Goal: a maximum zone-centre phonon frequency without LO shift of 715.01 cm⁻¹, within 20.00 cm⁻¹, among 9 crystals of space group Imm2. Method: PET-MAD-S 1.6 in UPET, applied to one candidate after another.

The bulk modulus of every candidate is known from earlier calculations. Here they are.

```
candidate,bulk modulus (GPa)
Ta2AsP,171
Al5Sb2As3,60
Al5As3P2,72
GaB2P3,131
CdHg4Se4S,48
Ti2NbWO8,229
GeSn3Pb2,40
Hf2GeSnC2,120
Ga5As4P,65
```

Among crystals of space group Imm2, a higher bulk modulus mostly goes with a higher maximum zone-centre phonon frequency without LO shift. Earlier results show this. It guides which candidate to try next. The first candidate is Ga5As4P. Its maximum zone-centre phonon frequency without LO shift comes out as 344.00 cm⁻¹. We are below the target. We pick a crystal with a higher bulk modulus. That is Ta2AsP, with 171 GPa, and it gives 372.35 cm⁻¹. Too low. The next choice is Ti2NbWO8, whose bulk modulus is higher, at 229 GPa. Its result is 713.76 cm⁻¹. This is the crystal we wanted. No further candidates are needed.